Using VASP with PBE, runs at several values of the pressure are made until the mean nearest-neighbour distance of AlCo2CuO4 (C2/m) is within 0.001 Å of 1.863 Å. Runs are available only at the following settings: 0, 3, 6 and 12 GPa.

The first calculation is done at 0 GPa and comes out at 1.892 Å.
The value so far is too high. Since pressure usually brings the atoms closer together, the next setting to try is 6 GPa, and it gives 1.877 Å.
A linear estimate from the last two runs points to about 11.6 GPa. The run is made at 12 GPa, the nearest available setting, and yields 1.863 Å.
That falls within the tolerance, which completes the search in three runs.